The aim is to find, among 10 crystals that contain aluminium, one whose formation energy comes to -0.179 eV/atom, within 0.040 eV/atom. I ran PET-OMat-S in UPET for one candidate at a time. The table below lists the mean nearest-neighbour distance of each candidate, taken from earlier calculations.

```json
[
  {"candidate": "TaAl10Fe", "structure": "P312", "mean nearest-neighbour distance (Å)": 2.719},
  {"candidate": "ScAlN2", "structure": "P4/nmm", "mean nearest-neighbour distance (Å)": 2.016},
  {"candidate": "AlCo2Ni", "structure": "Pmmm", "mean nearest-neighbour distance (Å)": 2.474},
  {"candidate": "Al6As4PN", "structure": "Pmm2", "mean nearest-neighbour distance (Å)": 2.261},
  {"candidate": "Y2AlInN4", "structure": "P3m1", "mean nearest-neighbour distance (Å)": 2.105},
  {"candidate": "Al3Cu3Ag2", "structure": "C2/m", "mean nearest-neighbour distance (Å)": 2.567},
  {"candidate": "AlAuTe2", "structure": "I-42d", "mean nearest-neighbour distance (Å)": 2.695},
  {"candidate": "ScAlB2N4", "structure": "P3m1", "mean nearest-neighbour distance (Å)": 1.702},
  {"candidate": "AlIn4N5", "structure": "C2/m", "mean nearest-neighbour distance (Å)": 2.226},
  {"candidate": "NbAl3Mo4", "structure": "P4/mmm", "mean nearest-neighbour distance (Å)": 2.654}
]
```

The choice of candidates follows earlier results for crystals that contain aluminium: there, those whose mean nearest-neighbour distance is larger mostly have a formation energy that is higher as well.

For the first candidate, Al6As4PN, I obtained -0.530 eV/atom.

Too low. I picked Al3Cu3Ag2 next, with a larger mean nearest-neighbour distance of 2.567 Å, and obtained -0.065 eV/atom.

From a linear estimate through the last two results, the target lies near a mean nearest-neighbour distance of 2.492 Å. The closest remaining candidate is AlCo2Ni, at 2.474 Å. It gave -0.173 eV/atom.

The value is close enough to -0.179 eV/atom, so this crystal is the one I wanted, found after three runs.